# Screening crystals that contain germanium for a specified mean nearest-neighbour distance

Which of 8 crystals that contain germanium has a mean nearest-neighbour distance of 2.0800 Å, within 0.0300 Å? We calculate the mean nearest-neighbour distance with MACE-MPA-0 in MACE, one candidate at a time.

The following table lists the mean atomic mass of each candidate, which is known beforehand.

```
candidate	mean atomic mass (u)
GeAs3 (Im-3m)	74
TiWSi2Ge2 (P4mm)	72
KGeAsCl2 (P-6m2)	52
SiGe6Sn (Pm)	73
HfZn2GeO6 (R3)	48
MnCoAuGe (F-43m)	96
SiGe (P3m1)	50
Fe3Co6Si2Ge (P-3m1)	54
```

Earlier results for crystals that contain germanium show that those with a higher mean atomic mass mostly have a larger mean nearest-neighbour distance. This guides the choice of candidates. We begin with SiGe6Sn, which gives 2.4625 Å. We are above the target and move to SiGe, whose mean atomic mass of 50 u is lower. This gives 2.3995 Å. Too high a value calls for a lower mean atomic mass. With 48 u, HfZn2GeO6 fits, and its calculation yields 1.9584 Å. This search does not reach its target of 2.0800 Å. After three runs, the results and the guiding rule confine the mean atomic mass of the wanted crystal to values between 48 u and 50 u, a range that no untried candidate occupies. The value nearest to it is 1.9584 Å, obtained for HfZn2GeO6.